## The strain along [001] under uniaxial stress at which Na2SeO4 (Fddd) reaches a target volume per atom

This section records a search for the strain along [001] under uniaxial stress that brings the volume per atom of Na2SeO4 (Fddd) to 14.739 Å³, with a tolerance of 0.009 Å³. All runs use PET-OMat-S in UPET. Calculations are available only at the following settings: 0, +0.8, +1.6 and +2.4 %.

The first setting tried is 0 %, and the value there is 14.619 Å³. It is known that stretching a crystal usually gives it more volume. With the current value too low, the next run therefore uses +1.6 % and returns 14.741 Å³. That is close enough to 14.739 Å³, and no further runs are made. In total two runs were needed. Interpolated between the runs, the setting for exactly 14.739 Å³ is about +1.574 %.